# Determination of the pressure at which AlB2N3 (Cm) attains a prescribed minimum direct gap

The pressure at which the minimum direct gap of AlB2N3 (Cm) attains 4.79 eV, to within 0.01 eV, is to be determined. For this purpose, calculations are carried out with HSE06@PBE using GPAW. The crystal structures had been relaxed beforehand with rev-vdW-DF2. The settings open to calculation are restricted to 0, 3, 6 and 12 GPa.

The search is begun at 0 GPa, where 4.83 eV is obtained.

The first run was made at the outermost setting available, and the value it gave lies above the target. Only settings on one side therefore remain, and the next run is made at 3 GPa, which gives 4.79 eV. This is within the tolerance, and the search ends.